**Screening crystals of two elements for one particular electronic permittivity**

The task is to find, among 10 crystals of two elements, one with an electronic permittivity of 4.6, give or take 0.4. Each candidate is calculated in turn with LDA in Quantum ESPRESSO.

The band gap of every candidate is known from previous calculations. Here they are.

| candidate | band gap (eV) |
|---|---|
| AlSb (zinc blende) | 1.1 |
| SiC (zinc blende) | 1.3 |
| LiF (zinc blende) | 8.0 |
| GaN (wurtzite) | 2.1 |
| MoSe2 (P6_3/mmc) | 0.7 |
| SiO2 (P3_221) | 5.9 |
| BaSe (rock salt) | 1.7 |
| LiBr (rock salt) | 5.1 |
| SiO2 (P4_32_12) | 5.6 |
| AlAs (zinc blende) | 1.3 |

Earlier results for crystals of two elements show a pattern. Those with a larger band gap mostly have a lower electronic permittivity. That helps steer the search.

First up is SiC, with a result of 6.9. The result is too high. The next pick is GaN, with a larger band gap of 2.1 eV. It returns 5.7. This is above the target. A candidate with a larger band gap should help, and LiBr has one, at 5.1 eV. Its result is 3.7. What the search needed was a crystal with a band gap between 2.1 eV and 5.1 eV. Both the results so far and the rule guiding the search point to that range. Among the candidates not yet tried, none lies inside it. LiBr came nearest, with 3.7.